Screening crystals of space group C2 for a target effective electron mass

The question here is which of 14 crystals of space group C2 has an effective electron mass of 0.729 mₑ, to within 0.040 mₑ. I calculated the effective electron mass of the candidates one after another with r2SCAN+D3(BJ), using the unnamed code.

From earlier calculations, I compiled the band gap of all candidates, as listed below.

| candidate | band gap (eV) |
|---|---|
| Al2Ga2GeSb2Te | 1.01 |
| AlGa2In3P6 | 1.73 |
| In2Cu2SeS3 | 0.34 |
| AsSe2 | 1.31 |
| AlGa2In3As6 | 0.70 |
| ScPSe2S2 | 1.27 |
| GaPSe2S2 | 2.04 |
| TeSe11 | 0.97 |
| GaAg2BSe2S2 | 1.75 |
| MgHfSi2O7 | 5.55 |
| MgSi2GeO7 | 5.06 |
| TeSe5 | 0.90 |
| AlGa2In3Sb6 | 0.42 |
| AlPSe2S2 | 1.99 |

I chose candidates using a trend seen in earlier results for crystals of space group C2: those with a larger band gap mostly also have a larger effective electron mass.

The search opened with TeSe5, which yielded 0.191 mₑ. The value falls short of the target. I therefore chose a candidate with a larger band gap, namely GaPSe2S2 (2.04 eV), and obtained 0.710 mₑ. This agrees with 0.729 mₑ within the tolerance, so no further candidates needed to be examined.